Calculations with PBEsol in Quantum ESPRESSO determine at which strain along [11-20] under uniaxial stress the band gap of Ga2O3 (R-3c) reaches 2.553 eV, to within 0.010 eV. No setting other than -2.4, -1.2, 0, +1.2 and +2.4 % can be run.

A first calculation at 0 % returns 2.708 eV. One run cannot show the direction for a value above the target. A run at -2.4 % is added and gives 2.779 eV. Wrong direction. The run at +1.2 %, on the other side, gives 2.632 eV. By a linear estimate the target lies at about +3.1 %. The run at +2.4 %, the nearest setting, gives 2.552 eV. The value falls within the tolerance, and no further runs are needed.

All runs described above are listed below in the order they were made.

```
strain (%)	band gap (eV)
0	2.708
-2.4	2.779
1.2	2.632
2.4	2.552
```